Using HSE06 in VASP 6.6.1, we calculate the effective electron mass of 12 crystals that contain copper, one at a time, until we find one at 0.09 mₑ within 0.01 mₑ.

From earlier calculations, we already know the band gap of each candidate. The table below lists these values.

\begin{tabular}{lrr}
\hline
candidate & structure & band gap (eV) \\
\hline
Cu2ZnSnS4 & I-4 & 1.485 \\
AlCd2CuSe4 & I-4 & 1.649 \\
InCd2CuS4 & I-42m & 1.518 \\
Al3CuAs2Se2 & P-4m2 & 2.080 \\
CdCuAgSiSe4 & I-4 & 1.425 \\
ZnBeGaCuS4 & I-4 & 3.297 \\
Sr2Cu2SeSF2 & P4mm & 2.604 \\
Cu2HgSnSe2S2 & Fmm2 & 0.649 \\
Cu3P & ReO3 type & 1.446 \\
Zn2GaCuS4 & I-42m & 2.608 \\
AlCuO2 & R-3m & 3.501 \\
AlCuTe2 & I-42d & 2.196 \\
\hline
\end{tabular}

Earlier results show that, for crystals that contain copper, the effective electron mass is mostly larger where the band gap is larger. This is the rule we use to pick candidates.

The first candidate is CdCuAgSiSe4, and its effective electron mass comes out at 0.14 mₑ. That is too high, so next we take a crystal with a smaller band gap: Cu2HgSnSe2S2, whose band gap is 0.649 eV. It gives 0.09 mₑ. This is the crystal we were looking for.